**Finding the pressure that gives BaSrFeBiO6 (F-43m) a set density**

At which pressure does the density of BaSrFeBiO6 (F-43m) come to 7.20 g/cm³? We accept results within 0.02 g/cm³. The calculations use SevenNet-0 in SevenNet. Only the following settings are possible for the runs: 0, 2, 4, 6 and 8 GPa.

We start at 0 GPa. The result is 6.77 g/cm³. The result was too low, so the setting had to change. From physics, pressure raises the density. This points to 2 GPa, which gave 6.88 g/cm³.

Fitting a straight line to the last two runs, we expect the target at about 7.8 GPa. We run at 8 GPa, as close as we can get. The result is 7.19 g/cm³. This result is within the tolerance. The search took three runs in total.